Target: a density of 6.107 g/cm³ (tolerance 0.010 g/cm³) for Cd3HgSe2S2 (Pmm2), to be reached by adjusting the biaxial strain in the (100) plane. Method Stillinger-Weber, code LAMMPS. Only the settings -1.5, -0.75, 0, +0.75 and +1.5 % are available for runs.

Starting at 0 % gives 5.993 g/cm³. The result so far is too low, and stretching a crystal usually lowers its density. This points to −1.5 %. Result: 6.111 g/cm³. This is within the tolerance, and the search ends after two runs. An interpolation between the runs gives about −1.449 % for exactly 6.107 g/cm³.